## Among crystals of three elements, one crystal with the wanted effective electron mass

This search covers 11 crystals of three elements. The target is an effective electron mass of 0.19 mₑ, within 0.01 mₑ, calculated with WC in ABINIT for one candidate at a time. Structural relaxation had been carried out earlier with PBEsol, not with the method of these calculations. For each candidate, previous calculations provide the band gap, as shown below.

```
candidate        band gap (eV)
AlInO3 (R3m)               2.2
YAlO3 (P3m1)               2.9
K2MgH4 (I4/mmm)            3.4
Mg3SbH3 (Pm-3m)            1.4
LuYO3 (P3m1)               4.2
Al4AsP3 (P3m1)             1.6
BaLiAs (P-6m2)             0.5
CsSrBr3 (Cm)               4.3
Al3Sb2As (P3m1)            0.4
Mg3PH3 (Pm-3m)             2.2
CsSrI3 (Cm)                3.7
```

Within crystals of three elements, earlier data show that crystals with a larger band gap mostly also have a larger effective electron mass. This is used to direct the search.

1. The calculation for K2MgH4, the first candidate, gives an effective electron mass of 0.45 mₑ.
2. Since the result is too high, Mg3SbH3 is chosen next for its smaller band gap of 1.4 eV. The result is 0.23 mₑ.
3. The value lies above the target. The next candidate has a smaller band gap: BaLiAs, at 0.5 eV, which gives 0.11 mₑ.

The search ends here without a match. On the results so far and the rule guiding the search, the sought crystal should have a band gap between 0.5 eV and 1.4 eV, but none of the untried candidates falls in that range. The nearest result was that of Mg3SbH3, at 0.23 mₑ.